## Finding a crystal of chosen effective hole mass among crystals that contain selenium

Among 13 crystals that contain selenium, the task is to find a crystal whose effective hole mass is 0.42 mₑ to within 0.02 mₑ. The effective hole mass is calculated with GLLB-SC, in GPAW, candidate by candidate. Each structure had first been relaxed with r2SCAN. Earlier calculations supply the band gap for the candidates, tabulated here.

| candidate | band gap (eV) |
|---|---|
| Ba3SeS2 (P-3m1) | 4.29 |
| Zn3CdTeSe2S (Pmm2) | 1.63 |
| Mg2CdSe2S (Cmc2_1) | 4.00 |
| Zn4TeSeS2 (Cm) | 1.75 |
| ZnCd3Te2Se2 (Cm) | 1.11 |
| Mg2Cd4Se3S3 (P3m1) | 2.18 |
| Cd5SeS4 (Cm) | 2.00 |
| Mg3Zn3Cd2Se8 (Cmm2) | 2.80 |
| PbSe (rock salt) | 1.01 |
| Cd5Se4S (R3m) | 1.44 |
| ZnSe (P3m1) | 2.30 |
| Sr3SeS2 (P-3m1) | 4.65 |
| Zn6Te3Se2S (P3m1) | 1.02 |

In crystals that contain selenium, as earlier results show, a larger effective hole mass mostly accompanies a larger band gap. The search uses this as a guide.

Candidate one is Zn6Te3Se2S: 0.29 mₑ. As the value is below the target, Cd5SeS4 is chosen next for its larger band gap of 2.00 eV. It yields 0.41 mₑ. The search ends with this crystal, which meets the target after two runs.